The target is a density of states near the Fermi level of 1.08 states/eV per atom, within 0.03 states/eV per atom, among 13 crystals of four elements. Each candidate is calculated separately with LDA in GPAW. These calculations use structures previously relaxed with rev-vdW-DF2.

The mean atomic mass of each candidate is already known:

| candidate | structure | mean atomic mass (u) |
|---|---|---|
| AlAuTeSe | P4/nmm | 107.63 |
| FeCoTeSe | Pmm2 | 80.34 |
| WSnSe2S2 | P2/m | 87.44 |
| WMoBi2Br2 | P-6m2 | 142.93 |
| TaWSe3S | P3m1 | 105.63 |
| LiAuMoCl6 | R3 | 56.95 |
| CuGeSeS | Pm | 61.80 |
| ZrVPtSe6 | P3m1 | 90.12 |
| WMoSb2I2 | P-6m2 | 129.52 |
| PdPtTeS | R3m | 115.29 |
| Si4Ge2SnC3 | P3m1 | 41.23 |
| ZnCdPBr | R3m | 72.17 |
| ReSnTe3Se | P3m1 | 127.78 |

Earlier results for crystals of four elements show that those with a higher mean atomic mass mostly have a higher density of states near the Fermi level. This guides the choice.

For ZnCdPBr, the first candidate, the density of states near the Fermi level is 0.13 states/eV per atom. The value is too low, so WMoBi2Br2 is tried next for its higher mean atomic mass of 142.93 u. It gives 1.12 states/eV per atom. Linear estimate from the last two results: a mean atomic mass of about 140.07 u. Next is WMoSb2I2, nearest at 129.52 u, giving 1.06 states/eV per atom. Being close enough to 1.08 states/eV per atom, this crystal ends the search.